The aim is to find the biaxial strain in the (001) plane at which HfTi5Sn4 (P4/m) has a volume per atom of 19.648 Å³, within 0.020 Å³. Each run is an r2SCAN calculation in VASP. No settings other than -0.75, 0, +0.75 and +1.5 % can be run.

A first calculation at 0 % yields 19.769 Å³.

The result so far is too high, and stretching a crystal usually gives it more volume. This points to -0.75 %. Result: 19.657 Å³.

That meets the target of 19.648 Å³. Search complete.